# Pressure as a control on the mean nearest-neighbour distance of Ti2ZnSn (Pmmm)

The aim is to find the pressure at which Ti2ZnSn (Pmmm) attains a mean nearest-neighbour distance of 2.7713 Å, to within 0.0020 Å. Calculations with r2SCAN+rVV10 in the unnamed plane-wave code provide the answer. We restrict the runs to 0, 1.5, 3, 4.5 and 6 GPa, and no intermediate settings are computed.

The search starts at 3 GPa, where the result is 2.7498 Å.

The search now has a value that is too low. Because pressure usually brings the atoms closer together, it turns to 0 GPa, and this run produces 2.7725 Å.

This is within the tolerance of the target value, so the search ends.